# What biaxial strain in the (001) plane gives Ba2ZnS3 (Pnma) the mean nearest-neighbour distance we are after

Our target is a mean nearest-neighbour distance of 2.6470 Å for Ba2ZnS3 (Pnma), within 0.0006 Å, and the setting to vary is the biaxial strain in the (001) plane. Each run is a PBE calculation in VASP. The calculations can only be run at a fixed set of settings, however: -1.5, -1, -0.5 and 0 %.

At 0 %, the starting point, the result is 2.6494 Å. At this point the value is too high. It is well established that stretching a crystal usually moves its atoms apart, so -0.5 % is the sensible next step. It gives 2.6467 Å.

That is within the tolerance, so the search stops here. If we interpolate between the runs, the setting for exactly 2.6470 Å is about -0.444 %.